**Locating a target maximum zone-centre phonon frequency without LO shift within crystals that contain lanthanum**

The question is which of 15 crystals that contain lanthanum has a maximum zone-centre phonon frequency without LO shift equal to 363.15 cm⁻¹ to within 30.00 cm⁻¹. Candidates are calculated one after another with PET-OMat-S, using UPET 0.3.1.

Earlier calculations give the following values of bulk modulus for the candidates.

| candidate | structure | bulk modulus (GPa) |
|---|---|---|
| La4Se3S | Pm-3m | 67.3 |
| LaCu2 | P6/mmm | 67.5 |
| LaPt2SiGe | Pmm2 | 129.1 |
| La2CoSiO6 | P4/mmm | 153.9 |
| Li2La2Si2Sn | Cmc2_1 | 55.3 |
| LaScBi2O6 | R3 | 77.7 |
| La4Ga2N5 | C2/m | 90.0 |
| LaScAl2N4 | R-3m | 172.7 |
| NaLaVO4 | I4mm | 121.9 |
| LaGa5Fe | P4/mmm | 73.1 |
| LaAlGaAu3 | P2/m | 96.9 |
| NaLaSbI | P4/mmm | 35.2 |
| La2Ni2Sn | P4/mbm | 67.1 |
| LaLuH6 | R-3m | 83.9 |
| LaVN2 | P4/mmm | 145.4 |

The choice is guided by earlier results for crystals that contain lanthanum: in these, the maximum zone-centre phonon frequency without LO shift is mostly higher where the bulk modulus is higher.

The search begins with La2Ni2Sn, which gives 145.74 cm⁻¹. To raise the result, LaAlGaAu3 is chosen, whose bulk modulus is higher (96.9 GPa). Its value is 290.81 cm⁻¹. Linear estimate: target at bulk modulus ≈ 111.8 GPa. Nearest remaining candidate: NaLaVO4, bulk modulus 121.9 GPa. Result: 685.09 cm⁻¹. Outcome: no match. Expected range of bulk modulus, derived from the results so far and the search rule: 96.9 GPa to 121.9 GPa. Untried candidates within this range: none. Closest computed value: 290.81 cm⁻¹, for LaAlGaAu3. Runs performed: three runs.